For CsGaS2 (C2/c), the strain along [010] under uniaxial stress is sought at which the mean nearest-neighbour distance equals 2.6397 Å, with a tolerance of 0.0007 Å. The values are obtained from calculations with PBE+D4 in CP2K. Calculations can be performed only at the following settings: -1, -0.5, 0, +0.5 and +1 %.

The first run, at 0 %, gives 2.6375 Å.

It is known that stretching a crystal usually moves its atoms apart. As the value at this stage is too low, the search proceeds to +0.5 %, which gives 2.6409 Å.

Although the results for the adjacent settings 0 % and +0.5 % enclose the target of 2.6397 Å, both lie outside the tolerance. Of the two, +0.5 % gives the closer value, 2.6409 Å. On a linear interpolation the target would be reached at about +0.32 %.